Target: a volume per atom of 18.652 Å³ for W2Mo2Se3S5 (Pm), to within 0.030 Å³. Variable: strain along [100] under uniaxial stress. Calculations: PBE+D3(BJ), VASP. Calculations are available only at -2.4, -1.2, 0, +1.2 and +2.4 %.

The first run, at 0 %, gives 18.351 Å³. It is known that stretching a crystal usually gives it more volume. As the value so far is too low, the search continued with +1.2 %. The result was 18.494 Å³. A straight line through the last two results puts the target near +2.5 %. At +2.4 %, the nearest setting available, the value is 18.637 Å³. This satisfies the tolerance for the target value 18.652 Å³, and the search ends after three runs.